We seek the strain along [100] under uniaxial stress at which Ba2SnPbO6 (P4/mmm) has a uniaxial stress of 1.215 GPa, to within 0.200 GPa, and we use MACE-MPA-0 in MACE to find it. We can run the calculation only at -1.5, -0.75, +0.75 and +1.5 %.

A first calculation at -0.75 % returns -1.242 GPa. So far the value is too low. Given that more stretching needs more tensile stress, the search turns to +0.75 %, where the calculation yields 1.209 GPa. This meets the target 1.215 GPa within the tolerance and ends the search after two runs.